Matching a wanted elastic constant C11 across crystals that contain barium

Sought among 11 crystals that contain barium: an elastic constant C11 of 255 GPa, within 8 GPa. Candidates are calculated one at a time with MACE-MPA-0 in MACE 0.3.16.

Each candidate's volume per atom is already known from earlier calculations:

| candidate | structure | volume per atom (Å³) |
|---|---|---|
| Ba2HfTiO6 | P4/mmm | 14.023 |
| BaMnBiP | I4/mmm | 27.066 |
| Ba4ScTa2SbO12 | P4/mmm | 14.988 |
| BaCaRu2O6 | P4/mmm | 12.766 |
| BaSrTiPbO6 | F-43m | 14.252 |
| BaSrHfTiO6 | F-43m | 13.582 |
| Ba2CrReO6 | Fm-3m | 13.470 |
| Ba2LiBrO6 | Fm-3m | 13.586 |
| Ba2ZrGeO6 | P4/mmm | 14.078 |
| BaPdSiGe2 | I4mm | 21.670 |
| Ba3GeSe4 | Pm-3m | 34.179 |

Earlier results for crystals that contain barium show that a larger volume per atom mostly goes with a lower elastic constant C11. This guides the choice of candidates.

Starting with Ba2HfTiO6: elastic constant C11 299 GPa. The result is too high, which points to a larger volume per atom. The next candidate is therefore Ba4ScTa2SbO12, with a volume per atom of 14.988 Å³, and it gives 226 GPa. Below the target, so a smaller volume per atom is tried next. Ba2ZrGeO6, at 14.078 Å³, gives 252 GPa. Close enough to 255 GPa, so this is the crystal sought.